To find the strain along [100] under uniaxial stress giving SiGe2Sn (Cm) a volume per atom of 25.07 Å³ (tolerance 0.02 Å³), a series of PET-OMat-S+D3(BJ) calculations was run in UPET. Calculations are available only at the following settings: -1, 0, +1 and +2 %.

Run 1 at 0 % gives 24.78 Å³.

Stretching a crystal usually gives it more volume, and the value so far is too low. The next run accordingly uses +2 % and yields 25.07 Å³.

The deviation from the target is within the tolerance, which ends the search.